Determination of the pressure at which AsCl3 (R-3) attains a given minimum direct gap

For AsCl3 (R-3), the minimum direct gap depends on the pressure. The aim is to find the setting that gives 4.656 eV within a tolerance of 0.030 eV, and HSE06+D3 calculations in VASP are used for this. Only a limited set of settings is available for the calculations, namely 0, 1.5, 3 and 6 GPa.

A first run is made at 0 GPa, and a value of 5.100 eV is obtained. The first run was made at the extreme setting, and the value obtained is too high. Only settings on one side remain, so 1.5 GPa is taken next. It gives 4.803 eV. As the previous step was correct in direction but short of the target, the next run is made at 3 GPa, giving 4.648 eV. Since this lies within the tolerance, no further run is needed. From interpolation between the runs, the setting for exactly 4.656 eV is estimated to be about 2.92 GPa.